Matching a set shear modulus within a group of crystals with the fluorite structure

Task: find which of 12 crystals with the fluorite structure has a shear modulus of 38.4 GPa within 3.0 GPa, calculating the shear modulus with SevenNet-l3i5 in SevenNet 0.13.0 for one candidate at a time. Each candidate's mean nearest-neighbour distance, taken from earlier calculations, is listed below.

\begin{tabular}{lr}
\hline
candidate & mean nearest-neighbour distance (Å) \\
\hline
CeO2 & 2.366 \\
CoSi2 & 2.324 \\
TiF2 & 2.247 \\
CrH2 & 1.778 \\
LuH2 & 2.175 \\
SnO2 & 2.227 \\
ErH2 & 2.221 \\
LaH2 & 2.449 \\
NiSi2 & 2.354 \\
ZrO2 & 2.230 \\
TiO2 & 2.095 \\
HfO2 & 2.198 \\
\hline
\end{tabular}

The choice is guided by earlier results for crystals with the fluorite structure: a larger mean nearest-neighbour distance mostly means a lower shear modulus. For SnO2, tried first, the shear modulus comes out at 43.3 GPa. Above the target, so a larger mean nearest-neighbour distance is needed: TiF2, at 2.247 Å, gives 40.5 GPa. So this crystal is the one sought.